Finding the biaxial strain in the (100) plane at which Ge (P4_32_12) reaches a given volume per atom

The volume per atom of Ge (P4_32_12) depends on the biaxial strain in the (100) plane. We seek the setting that gives 21.43 Å³, within 0.08 Å³, using calculations with PBEsol in GPAW 26.7.0. Runs may be carried out at -1.5, 0, +1.5 and +3 %, and at no other settings.

We begin at 0 %, which yields 20.44 Å³. As the value found so far is too low and stretching a crystal usually gives it more volume, the search continues with +1.5 %. The result at this setting is 20.95 Å³.

Drawing a straight line through the two most recent points, we expect the target at roughly +2.9 %. The closest setting we can use is +3 %. It gives 21.48 Å³. This lies within the tolerance of the target, and the search ends here after three runs.